For Al2Ni3Sb2 (Cm), the shear strain between [001] and [010] is varied until the mean nearest-neighbour distance comes to 2.4933 Å within 0.0004 Å. Runs use MACE with MACE-MPA-0. The available settings are 0, +1.2, +2.4 and +3.6 %. Runs at other settings are not possible.

Run 1 at +3.6 %: 2.4905 Å. The first run was made at an end of the range, and its value falls short of the target. This leaves settings on one side only, and +1.2 %, run next, gives 2.4960 Å. The last two runs give a linear estimate of about +2.4 %, so the next run is at +2.4 %, the nearest available setting. It gives 2.4933 Å. The tolerance is met, which completes the search after three runs.